Using PBEsol in GPAW, the formation energy is calculated for candidates from a set of 12 crystals that contain titanium, one after another, until one reaches -0.49 eV/atom within 0.10 eV/atom.

The table lists each candidate together with its mean atomic mass, which is already known.

```
candidate,mean atomic mass (u)
Zr2TiSi3O12 (P2),28.14
SrTiSeO2 (Pmm2),49.29
TiO (P-62m),31.93
TiTa2VO8 (P2/m),49.06
Ti2GaTlS6 (Pmm2),56.22
HfTiGa2As2 (C2),85.94
TiCo2Ag (Pmm2),68.40
TiCo4Ge (P-6m2),59.37
Ti4SiGe3 (Pmm2),54.68
Ca2ZrTiO6 (P4mm),31.52
TiTa2Ru3 (P4/mmm),118.83
Ba2HfTiO6 (Pmm2),59.70
```

Earlier results for crystals that contain titanium indicate that the mean atomic mass and the formation energy mostly rise together. Candidates with a higher mean atomic mass are therefore expected to have a higher formation energy.

Starting with HfTiGa2As2, the search obtains a formation energy of -0.60 eV/atom.

The result lies below the target, so the search turns to TiTa2Ru3, whose mean atomic mass of 118.83 u is higher. Its calculated value is -0.44 eV/atom.

This crystal meets the target of -0.49 eV/atom within the tolerance, and the search ends after two runs.